**Screening crystals of space group Cm that contain nitrogen for a given longitudinal speed of sound**

We search 10 crystals of space group Cm that contain nitrogen for a longitudinal speed of sound of 6.017 km/s, within 0.080 km/s. Each candidate is calculated in turn with PET-MAD-S 1.6 in UPET. Earlier calculations give the mean nearest-neighbour distance of each candidate. The table lists these values.

```
candidate,mean nearest-neighbour distance (Å)
Sc5InN6,2.14
Al2GaAsN2,2.01
ZrHf5CN5,2.26
Y3ScGa2N6,2.06
HfNbN2,2.20
Al2GaPN2,1.99
Al2GaSbN2,2.05
AlGa5N6,1.93
YGaN2,2.01
In6Sb2As2PN,2.50
```

Among crystals of space group Cm that contain nitrogen, earlier results link a larger mean nearest-neighbour distance to a lower longitudinal speed of sound in most cases. This guides the search.

For Y3ScGa2N6, the first candidate, the longitudinal speed of sound is 6.246 km/s. This lies above the target. We therefore try HfNbN2, whose mean nearest-neighbour distance is larger, at 2.20 Å. Its result is 6.043 km/s. This is the crystal that was sought.